For Sn2SeS3 (single layer), we search for the share of S replaced by Te that gives a lattice parameter a of 3.727 Å within 0.008 Å. The calculations use PBEsol in GPAW. Only the settings 0, 16.7, 50, 83.3 and 100 % are open to calculation.

A first calculation at 16.7 % gives 3.711 Å.

The result falls short of the target, but one run alone does not indicate the direction. A second run at 50 % gives 3.750 Å. Since 16.7 % and 50 % are adjacent settings whose results lie on either side of 3.727 Å, and neither lies within the tolerance, the search stops here. It reports 16.7 % as the closest, with 3.711 Å, and estimates from a straight line that the target corresponds to about 30 %.